### Dependence of the effective electron mass of FeC5O5 (C2/c) on pressure

The task is to locate the pressure for which the effective electron mass of FeC5O5 (C2/c) equals 5.013 mₑ, with a tolerance of 0.050 mₑ. All runs use LDA in GPAW 26.7.0. The crystal structures were relaxed beforehand with HSE06+D3. Calculations are available only at 0, 1, 2 and 3 GPa, so the question can be answered only for these settings.

A first calculation is made at 1 GPa and gives 4.476 mₑ.

With the result below the target and no direction yet known, a second run at 2 GPa is needed. It gives 4.220 mₑ.

The previous step was in the wrong direction. A run on the opposite side, at 0 GPa, yields 5.037 mₑ.

In total three runs were needed, as this result falls within the tolerance.